We sought the crystal among 12 films with (100) faces whose ionisation energy is 3.3 eV, within 0.1 eV. The ionisation energy was calculated for one candidate at a time with revPBE in SIESTA. All structures were first relaxed with PBE, a method other than the one used here.

The table below lists the band gap of each candidate, taken from earlier calculations.

| candidate | crystal structure | film | band gap (eV) |
|---|---|---|---|
| TaVO5(100) | Pmn2_1 | 7.5 Å | 1.959 |
| HfO2(100) | P4_2/nmc | 3.6 Å | 3.983 |
| YSc4N5(100) | C2/m | 18.8 Å | 0.329 |
| Al4GaAs2P3(100) | Imm2 | 5.9 Å | 0.406 |
| Al2GaAs3(100) | I-4m2 | 6.1 Å | 0.365 |
| NbAlO4(100) | C2/m | 11.7 Å | 3.236 |
| Mn2HgS3(100) | Imm2 | 8.1 Å | 0.350 |
| SiGeO4(100) | Cmmm | 6.1 Å | 3.017 |
| SiGeN2O(100) | P2_1 | 4.8 Å | 2.723 |
| ZrHfO4(100) | I-4m2 | 6.0 Å | 3.600 |
| Zn2CdSeS2(100) | Imm2 | 6.0 Å | 2.248 |
| Ga5Sb4As(100) | I-4m2 | 8.7 Å | 0.570 |

Earlier results for films with (100) faces show that those with a larger band gap mostly have a higher ionisation energy. This trend guides the choice of candidates.

For the first candidate, NbAlO4(100), the ionisation energy came out as 7.5 eV. The value was too high. The next candidate, YSc4N5(100), has a smaller band gap of 0.329 eV, and it gave 3.3 eV. It is therefore the crystal that was looked for. The search required two runs.